Looking through crystals that contain sulfur for a wanted minimum direct gap

Aim: among 11 crystals that contain sulfur, find one with a minimum direct gap of 1.94 eV (tolerance 0.05 eV). Each candidate is calculated in turn with PBE0, using PySCF. These calculations use geometries relaxed earlier with PBE+D3(BJ). Candidates with their known mean atomic mass:

```
candidate,structure,mean atomic mass (u)
WTeS,R3m,114.50
Mo2TeSe2S,P3m1,84.92
InS,P6_3/mmc,73.44
SiS2,Ibam,30.74
Ga4TeSe2S,P3m1,74.56
MoSeS,P6_3mc,68.99
GaS,P-6m2,50.89
Al4TeSe2S,P3m1,53.19
ZrSeS,P3m1,67.42
In4TeSe2S,P3m1,97.11
ZrSnSeS3,P3m1,64.18
```

Earlier results for crystals that contain sulfur show that those with a higher mean atomic mass mostly have a smaller minimum direct gap. Used this to choose the next candidate. For GaS, taken first, the calculated minimum direct gap is 3.19 eV. That is above the target. Moved to a higher mean atomic mass with Mo2TeSe2S, at 84.92 u. Result: 1.93 eV. Match found: this is the crystal that was looked for. Search closed.